At which pressure does YScAlN3 (P2/c) have a volume per atom of 11.01 Å³? Tolerance 0.04 Å³. Runs use PET-MAD-S 1.6+D3(BJ) in UPET. The available settings are 0, 5, 10 and 15 GPa. Nothing in between can be run.

Initial setting 0 GPa. Got 11.32 Å³. Value too high at this point. Pressure lowers the volume per atom, so we try 5 GPa next. The run gives 11.03 Å³. The result is within the tolerance. The search is finished after two runs.